The thickness of a film with (110) faces at which the ionisation energy of InP (zinc blende) reaches 5.233 eV, within 0.010 eV, is sought. It is determined by calculations with PBE in GPAW. Runs are limited to the following settings: 4.2, 8.4, 12.6 and 16.9 Å.

The initial run is carried out at 4.2 Å and gives 5.401 eV. The first run was made at an extreme of the available settings, and the value obtained was too high. Only the settings on one side therefore remain, and 8.4 Å is taken next. It gives 5.239 eV. The target of 5.233 eV is thus reached within the tolerance, and the search ends here.